### Which share of Sr replaced by Li brings Sr (bcc) to the desired density

Using PBEsol in GPAW, I searched for the share of Sr replaced by Li at which the density of Sr (bcc) equals 0.62 g/cm³, within a tolerance of 0.10 g/cm³. Only the settings 0, 25, 50, 75 and 100 % can be run, and no values in between.

I began at 50 %, which gave 2.14 g/cm³. The result is too high, but a single run cannot indicate the direction. A second run at 25 % gave 2.46 g/cm³. Since the last step led away from the target, I went to the other side, to 75 %, obtaining 1.52 g/cm³. This was a step in the right direction but not a sufficient one, so I went on to 100 %. It gave 0.56 g/cm³. As this is within the tolerance, no further runs were needed. The search took four runs in total.

The following table summarises each run in turn, from first to last.

| share replaced (%) | density (g/cm³) |
|---|---|
| 50 | 2.14 |
| 25 | 2.46 |
| 75 | 1.52 |
| 100 | 0.56 |